Here we search for the strain along [11-20] under uniaxial stress that brings the volume per atom of Zn2SeS (P3m1) to 21.551 Å³, to within 0.020 Å³. Each trial is a calculation with Stillinger-Weber in LAMMPS 22 Jul 2025. Only 0, +1.5, +3 and +4.5 % are available as settings for the runs, and any answer must be chosen from among them.

We begin with a first run at 0 %, which gives 21.425 Å³. Because the current value is too low, we need to push it the other way. Here a basic physical fact helps: stretching a crystal usually gives it more volume. Following it, we choose +3 % and obtain 21.665 Å³.

A linear estimate from the last two runs points to roughly +1.6 %. The nearest setting we can use is +1.5 %, which gives 21.545 Å³. The result lies within the tolerance, which means the search is finished. Reaching 21.551 Å³ took three runs.